Here the question is which of 11 crystals that contain sodium reaches a maximum zone-centre phonon frequency without LO shift of 528 cm⁻¹, within 20 cm⁻¹. We answer it by calculating one candidate after another with MACE-MPA-0+D3(BJ) in MACE 0.3.16. For each candidate, earlier calculations already provide the mean nearest-neighbour distance. The following table summarises these values.

```
candidate  structure  mean nearest-neighbour distance (Å)
Na2ZnSiO4     C222_1                               1.8435
Na3GaO3         C2/m                               2.0285
NaHf2BiO6       P4mm                               2.1087
NaPO3           R-3c                               1.8334
Na3AgO2         R-3m                               2.1035
NaLaTi2O6     P4/mmm                               2.0871
NaTaO3        P4/mbm                               2.0925
NaGeNO        Pca2_1                               1.9024
Na3InF6        Fm-3m                               2.2795
NaNbSe3          R3c                               2.5369
NaTeHO4       P2_1/c                               1.6340
```

For crystals that contain sodium, earlier results link a larger mean nearest-neighbour distance to a lower maximum zone-centre phonon frequency without LO shift in most cases, and the search relies on this link.

For the first candidate, NaTeHO4, the calculation gives 2595 cm⁻¹. Too high, so we pick a crystal with a larger mean nearest-neighbour distance. The choice is NaNbSe3, at 2.5369 Å, which gives 255 cm⁻¹. The value lies below the target, and Na3InF6, with a smaller mean nearest-neighbour distance of 2.2795 Å, comes next. The calculation yields 534 cm⁻¹. This crystal is the one the search looks for, so the search ends.